Here is how I searched the 12 crystals that contain manganese for one with a transverse speed of sound of 2.8 km/s, to within 0.1 km/s. Each transverse speed of sound was calculated separately with MACE-MPA-0 in MACE 0.3.16.

For each candidate, the volume per atom is known from earlier calculations. Here they are:

| candidate | volume per atom (Å³) |
|---|---|
| Ti2MnAl2FeCu2 (P-4m2) | 13.205 |
| Mn2Fe2CoNiPt2 (Pm) | 12.996 |
| MnNi4Cu3 (I4/mmm) | 11.704 |
| Nb2MnFe (P4/mmm) | 14.414 |
| Mn7Co (Cmmm) | 11.129 |
| HfMn2SnO6 (R3) | 12.605 |
| MnMoN (I-4m2) | 11.294 |
| Mn2ZnAl (P4/mmm) | 13.363 |
| MnAlFeNi (F-43m) | 11.856 |
| SrMnPb2 (I4/mmm) | 30.677 |
| Mn3Si (Pm-3n) | 11.121 |
| Nb2MnB2 (P4/mbm) | 11.355 |

Earlier results for crystals that contain manganese show that those with a larger volume per atom mostly have a lower transverse speed of sound, and I used this to guide the choice.

My first choice was Nb2MnB2, and its transverse speed of sound turned out to be 4.6 km/s. That is too high, so next I took a crystal with a larger volume per atom: SrMnPb2, whose volume per atom is 30.677 Å³. It gave 1.3 km/s. That is too low, so next I took a crystal with a smaller volume per atom: Nb2MnFe, whose volume per atom is 14.414 Å³. It gave 2.9 km/s. That matches 2.8 km/s, so this crystal is the one the search was after.